Which strain along [111] under uniaxial stress gives the wanted transverse strain for Si (diamond)

I look for the strain along [111] under uniaxial stress that gives Si (diamond) a transverse strain of -0.19 %, within 0.04 %. Method: SCC-DFTB, run in DFTB+ 25.1. Only -2, -1, +1 and +2 % can be computed, so I stay with those.

At -2 % the result is 0.40 %. The value so far is too high. Since a crystal that is stretched in one direction usually shrinks across it, I moved to +1 %, which gave -0.19 %. That is within the tolerance, so I stop here.